Task: among 12 films with (110) faces, find one with an ionisation energy of 4.417 eV, within 0.090 eV. Method: r2SCAN. Program: VASP. One candidate per run.

Earlier calculations give the band gap of each candidate. The table lists them.

| candidate | crystal structure | film | band gap (eV) |
|---|---|---|---|
| ZnO(110) | rock salt | 15.1 Å | 0.57 |
| AlAs(110) | zinc blende | 10.1 Å | 1.17 |
| Sr2SeS(110) | P4/mmm | 15.5 Å | 2.80 |
| Ca2AuBi(110) | Heusler | 10.6 Å | 0.31 |
| GaP(110) | zinc blende | 13.6 Å | 1.24 |
| ZnS(110) | zinc blende | 3.8 Å | 3.34 |
| SrCaOsH6(110) | F-43m | 7.8 Å | 2.09 |
| TlI(110) | CsCl type | 11.9 Å | 2.21 |
| InN(110) | zinc blende | 8.9 Å | 0.59 |
| RbNaF2(110) | P4/mmm | 7.9 Å | 5.22 |
| LiCl(110) | rock salt | 10.7 Å | 5.96 |
| PbS(110) | rock salt | 10.4 Å | 0.25 |

Among films with (110) faces, a larger band gap mostly goes with a higher ionisation energy, according to earlier results. We use this to choose the next candidate. Start with AlAs(110). The run gives 5.618 eV. This is too high. The next choice is PbS(110), whose band gap is smaller, at 0.25 eV. It gives 4.438 eV. This is the crystal we were looking for. No further candidate is needed.